**Selecting a crystal by degree of spin polarisation near the Fermi level from crystals of space group I-4m2 that contain oxygen**

The question here is which of 8 crystals of space group I-4m2 that contain oxygen has a degree of spin polarisation near the Fermi level of 81.76 %, within 2.00 %. I calculated the degree of spin polarisation near the Fermi level for one candidate at a time with PBE in VASP 6.6.1.

Earlier calculations give the volume per atom for every candidate, as shown below.

```
candidate  volume per atom (Å³)
TiVO4                     11.35
ErTaO4                    14.91
TiAg2PbO4                 14.36
HfVO4                     12.59
Li2CrFeO4                  8.91
CdCu2O3                   12.76
Li2MnFeO4                  8.95
ErVO4                     13.56
```

Among crystals of space group I-4m2 that contain oxygen, a larger volume per atom has mostly gone with a higher degree of spin polarisation near the Fermi level in earlier results. This guided the choice of candidates. I began with HfVO4, which gave 98.60 %. To bring the value down, I chose TiVO4, whose volume per atom is smaller at 11.35 Å³. Its result was 95.45 %. With the result too high, a smaller volume per atom was called for, and Li2MnFeO4 (8.95 Å³) came next, giving 44.09 %. The search produced no crystal with the desired property. The closest value, 95.45 %, was obtained for TiVO4. According to the computed results and the selection rule, a suitable crystal should have a volume per atom between 8.95 Å³ and 11.35 Å³, but none of the candidates still untried has a volume per atom in that range.